Which biaxial strain in the (010) plane gives Ti2VMoSi4 (Pmm2) a strain normal to the plane of −2.0 %, within 0.3 %? Calculations with PBE in VASP 6.6.1 will tell us. Before guessing, remember that the setting can only be -3, -1.5, +1.5 and +3 %, because those are the runs we are able to do.

At −3 %, the first calculation comes out at 2.0 %. Here is the reasoning. The value is too high, and a crystal that is stretched in a plane usually gets thinner across it. Following that, we pick −1.5 % and get 1.0 %. A linear estimate from the last two runs points to about +3.0 %. Taking the nearest available setting, +3 %, we get −2.6 %. The results at −1.5 % and +3 % straddle the target. Going to +1.5 %, between them, we get −1.2 %. So the search ends without a hit. +1.5 % and +3 % are neighbours, and −2.0 % falls between their results, but neither is within the tolerance. The closer one is +3 %, at −2.6 %. A straight line between the two reaches −2.0 % at about +2.4 %.